The question for CdSe (wurtzite) is at which biaxial strain in the (0001) plane its mean nearest-neighbour distance reaches 2.621 Å, within 0.001 Å. We answer it with PBEsol calculations in GPAW. Keep in mind that the calculations can only be done at -1.6, -0.8, 0, +0.8 and +1.6 %.

At 0 %, the first result is 2.629 Å.

So far the result is too high. We know that stretching a crystal usually moves its atoms apart, so that points to -0.8 % as the next setting. It gives 2.621 Å. That is inside the tolerance, so the search stops here after two runs.